Identifying, among crystals that contain mercury, a crystal with the required formation energy

Among 10 crystals that contain mercury, we seek one whose formation energy is -2.07 eV/atom within 0.08 eV/atom, calculating candidates one by one with PBE in CP2K 2026.2. Each candidate's mean atomic mass is known from the outset and appears in the table that follows.

```
candidate           mean atomic mass (u)
Hg4TeSeS2 (P3m1)                   134.1
MgHfHg6 (P-6m2)                    175.8
Ca2MnHgO4 (P4/mmm)                  50.0
HgPb2TeO6 (Fm-3m)                   83.9
Hg6TeSe4S (P3m1)                   139.9
Ag2Hg (P-6m2)                      138.8
Ca2Hg3Si (R-3m)                    118.3
Cd3HgPd3Sn (Pm)                    122.0
Li2HgGeO4 (C222_1)                  43.9
Hf2ZnHgO6 (R-3)                     71.9
```

Which candidate to try is decided with reference to crystals that contain mercury, for which earlier work shows that a higher mean atomic mass is mostly accompanied by a higher formation energy. For Hg6TeSe4S, the first crystal calculated, the formation energy is -0.19 eV/atom. To lower the result, a candidate with a lower mean atomic mass is needed, and Ca2MnHgO4 (50.0 u) is calculated next, giving -2.05 eV/atom. This crystal therefore meets the requirement, and the search is complete.